# Search over biaxial strain in the (001) plane for the target band gap of Ge3SnTe3Se (Cm)

The question is which biaxial strain in the (001) plane gives Ge3SnTe3Se (Cm) a band gap of 0.41 eV, within 0.01 eV. It was answered by calculations with AM05 in SIESTA. The geometries used here come from an earlier relaxation with PBE, not with the method that produced the tabulated values. Calculations are available only at the following settings: -1, 0, +1 and +2 %.

At +2 %, the starting point, the result is 0.49 eV. The first run sat at one end of the available settings and its value came out too high. That leaves only the settings on one side, so the next run uses 0 %, which gives 0.33 eV. A straight line through the last two runs reaches the target at about +1.0 %. The nearest available setting is +1 %, which gives 0.41 eV. That is close enough to the target of 0.41 eV, and the search ends.